### Setting the volume per atom of CaZn2Sb2 (P-3m1) by variation of pressure

A search was made for the pressure that brought the volume per atom of CaZn2Sb2 (P-3m1) to 25.32 Å³, within 0.04 Å³, using calculations with r2SCAN in VASP 6.6.1. Only the settings 0, 0.5, 1 and 1.5 GPa were accessible to the calculations.

Starting at 0 GPa, the calculation gave a value of 25.56 Å³. The current value was too high, and because pressure lowers the volume per atom, the search turned to the side this implied. At 0.5 GPa the result was 25.31 Å³.

This met the target of 25.32 Å³ within the tolerance, and no further runs were made. Interpolated between the runs, a value of exactly 25.32 Å³ corresponded to about 0.480 GPa.